This search addresses the pressure at which Cu2AgSb (F-43m) attains a minimum optical phonon frequency of 78.28 cm⁻¹ (tolerance 1.00 cm⁻¹), using GPAW 26.7.0 at the PBEsol level. The search was confined to the discrete settings 0, 2, 4 and 6 GPa.

The search is started at 0 GPa, where 62.51 cm⁻¹ is obtained. The value from the first run at an extreme setting was found to be too low, which left settings on one side only. 4 GPa was taken next and gave 78.67 cm⁻¹. The result falls within the tolerance, and the search was terminated at this point.